Question: at which share of P replaced by As does the volume per atom of NbP (I4_1md) reach 16.125 Å³, within 0.080 Å³? Answered with PBEsol calculations in VASP 6.6.1. Only the settings 0, 25, 50, 75 and 100 % are open for runs.

Starting at 25 %, the result is 15.933 Å³. Too low. One run does not show which way to go, so a second run is made at 0 %: 15.531 Å³.

That went the wrong way. Trying 75 % instead gives 16.740 Å³. Bracketed by 25 % and 75 %. Next run at 50 %, between them, gives 16.339 Å³. The search ends without a match. 25 % and 50 % are neighbours among the available settings, and their results bracket 16.125 Å³ without either falling within the tolerance. Closest is 25 %, with 15.933 Å³. Linear interpolation puts the target at about 37 %.